The search looks for the strain along [0001] under uniaxial stress that brings the transverse strain of Zr4Al3C6 (P6_3/mmc) to -0.3 % within 0.1 %, using MACE-MPA-0 calculations in MACE. Calculations can be run at -3, -1.5, +1.5 and +3 % and at no other settings.

At -1.5 %, the first calculation gives 0.3 %. With the value too high, the search moves toward +3 % because a crystal that is stretched in one direction usually shrinks across it. That run gives -0.6 %. The linear estimate from the last two runs is about +1.5 %. The next run uses the nearest available setting, +1.5 %, and gives -0.3 %. With this result inside the tolerance, the search for -0.3 % is complete.

The following table gives every run in order of execution.

\begin{tabular}{lr}
\hline
strain (\%) & transverse strain (\%) \\
\hline
-1.5 & 0.3 \\
3 & -0.6 \\
1.5 & -0.3 \\
\hline
\end{tabular}